Matching the density of SnSeS (C2/m) to a target value through the strain along [010] under uniaxial stress

Calculations with PBE+D3(BJ) in VASP are used to find the strain along [010] under uniaxial stress at which SnSeS (C2/m) has a density of 5.296 g/cm³, to within 0.004 g/cm³. No settings other than -2, -1, 0, +1 and +2 % were considered in the runs.

Starting at 0 %, a value of 5.255 g/cm³ is obtained.

The result is too low, and stretching a crystal usually lowers its density. The next setting is therefore -2 %, for which 5.299 g/cm³ is obtained.

The target is thus met within the tolerance after two runs.